The aim here is to find the pressure at which the lattice parameter a of CuPd (CsCl type) reaches 2.9400 Å, to within 0.0050 Å. This was done with calculations using r2SCAN in the unnamed plane-wave code. Only a fixed set of settings was available for the calculations, namely 0, 5, 10 and 20 GPa, so the answer has to be one of these.

The first run, at 10 GPa, gives 2.9296 Å.

It is known that pressure usually shortens the lattice parameters. As the result up to this point was too low, this pointed towards 0 GPa, which gave 2.9798 Å.

The target is bracketed by the runs at 0 GPa and 10 GPa, and the run at 5 GPa, in between, gives 2.9529 Å.

Although 2.9400 Å falls between the results for the adjacent settings 5 GPa and 10 GPa, neither result is within the tolerance, so no suitable setting was found. The best available is 10 GPa, which gives 2.9296 Å. A linear estimate between the two places the target at about 7.8 GPa.